Using PBEsol in VASP, we calculate the defect formation energy of 13 oxygen vacancies one by one until one reaches 0.9 eV, within 0.2 eV. For each candidate, the maximum shift of a host atom is already known from previous calculations:

```
candidate   crystal structure                                               defect  max. shift of a host atom (Å)
ScTaO4                     Pc            O vacancy (site 3 of 4), cell of 23 atoms                          0.093
Ba3ZrTi2O9               Cmm2           O vacancy (next to 1 Ti), cell of 29 atoms                          0.303
La2LuY3O9                P3m1            O vacancy (site 8 of 9), cell of 44 atoms                          0.081
Sr2ZrRuO6                I4/m            O vacancy (6-fold site), cell of 29 atoms                          0.120
HfGe2SnO8                Cmm2            O vacancy (site 4 of 4), cell of 23 atoms                          0.453
MgAlInO4                  R3m           O vacancy (next to 3 Al), cell of 27 atoms                          0.067
MgGa2O4                  Imma  O vacancy (next to 3 Ga and 1 Mg), cell of 27 atoms                          0.255
AgO                    I4_1/a                          O vacancy, cell of 31 atoms                          0.332
InGaZnO4                  R3m  O vacancy (next to 1 Ga and 3 In), cell of 27 atoms                          0.126
Hf2NbVO8                 Cmm2            O vacancy (site 4 of 4), cell of 23 atoms                          0.220
Mg2Zn3O5                 Imm2            O vacancy (site 2 of 3), cell of 29 atoms                          0.257
ZrHfTi2O8                  Pm            O vacancy (site 1 of 8), cell of 23 atoms                          0.143
NaClO4                   Cmcm            O vacancy (site 2 of 2), cell of 35 atoms                          0.416
```

Earlier data on oxygen vacancies show a tendency that helps here. Those with a larger maximum shift of a host atom mostly have a lower defect formation energy, and the next candidate is chosen accordingly. For the O vacancy in ZrHfTi2O8, the first candidate, the calculated defect formation energy is 5.0 eV. Because this is too high, we try the O vacancy in NaClO4, which has a larger maximum shift of a host atom (0.416 Å), and obtain 0.4 eV. Since the result lies below the target, we turn to a crystal with a smaller maximum shift of a host atom. This is the O vacancy in AgO, at 0.332 Å, and it gives 1.0 eV. This is close enough to 0.9 eV, so this crystal is the answer to the search.